Screening crystals that contain oxygen for a given minimum direct gap

I search 9 crystals that contain oxygen for a minimum direct gap of 4.453 eV ± 0.030 eV, calculating one candidate after another with r2SCAN+D4 in the unnamed plane-wave code. The table below lists the formation energy of every candidate, taken from earlier calculations.

| candidate | structure | formation energy (eV/atom) |
|---|---|---|
| ZnIn2O4 | spinel | −1.8003 |
| SrCd2O3 | Immm | −1.7923 |
| Sr3SiO | Pnma | −1.5009 |
| In2O3 | Ia-3 | −1.9001 |
| InCuO2 | P6_3/mmc | −1.3509 |
| LaAlO3 | R-3c | −3.6821 |
| AlCuO2 | R-3m | −2.0462 |
| In2O3 | C2/m | −1.8070 |
| CsS2O6 | R-3m | −0.7570 |

Among crystals that contain oxygen, a higher formation energy has mostly gone with a smaller minimum direct gap in earlier results. This guides which candidate I try next.

Starting with In2O3 (Ia-3), I obtain 1.696 eV. That is too low, so I turn to a crystal with a lower formation energy: LaAlO3, at −3.6821 eV/atom. It gives 4.445 eV. The result is close enough to 4.453 eV. I take this crystal as the answer.